The task is to find which of 11 crystals that contain magnesium has a minimum direct gap of 1.26 eV, to within 0.08 eV. Calculations with WC in FLEUR MaX-R8.1 give the minimum direct gap of one candidate at a time. All calculations start from structures that r2SCAN had already relaxed. The following table gives the known mean atomic mass of all candidates.

| candidate | mean atomic mass (u) |
|---|---|
| MgH2 (rutile) | 9 |
| MgZrO3 (Cm) | 33 |
| MgZn3O4 (Cm) | 36 |
| Mg3TeSe2 (P3m1) | 60 |
| MgZnO2 (P3m1) | 30 |
| Mg2SeS (P-4m2) | 40 |
| MgH2 (Pnma) | 9 |
| Mg5CdO6 (P4/mmm) | 27 |
| Ca2MgWO6 (Fm-3m) | 38 |
| Mg2TeSe (R-3m) | 64 |
| MgMoN2 (P6_3/mmc) | 37 |

For crystals that contain magnesium, earlier results link a higher mean atomic mass to a smaller minimum direct gap in most cases, and the search relies on this link. We begin with Ca2MgWO6 and obtain 2.85 eV. Too high, so we pick a crystal with a higher mean atomic mass. The choice is Mg2TeSe, at 64 u, which gives 1.28 eV. The search therefore ends with this crystal, after two runs.